### Tuning the density of ZrHfO4 (Cmmm) by biaxial strain in the (001) plane

We look for the biaxial strain in the (001) plane that brings the density of ZrHfO4 (Cmmm) to 7.366 g/cm³, to within 0.010 g/cm³, with SevenNet-l3i5 calculations run in SevenNet 0.13.0. Runs can be done only at -3, -2, -1 and 0 %.

A first calculation at 0 % yields 7.087 g/cm³.

The value so far is too low. Since stretching a crystal usually lowers its density, the next setting is -1 %, which gives 7.181 g/cm³.

The linear estimate from the last two runs is about -3.0 %, so the next run is at -3 %, the closest available setting: 7.367 g/cm³.

That meets the target 7.366 g/cm³ within the tolerance. Search complete after three runs.